**Tuning the median optical transition energy of Mg3BN3 (P4/mmm) through the biaxial strain in the (001) plane**

I wanted to find the biaxial strain in the (001) plane at which Mg3BN3 (P4/mmm) has a median optical transition energy of 6.47 eV (tolerance 0.04 eV), so I ran VASP with PBEsol at several settings. Of all the settings, only -2, -1, 0 and +1 % are open to me for runs.

I began with 0 %, which gave 6.26 eV.

The result fell short of the target. I needed a second point to find the direction, so I tried +1 %. That gave 5.95 eV.

A linear estimate from the two latest runs gives about −0.7 %. The nearest available setting is −1 %, and there the result was 6.48 eV.

Close enough to the target, so I stopped here.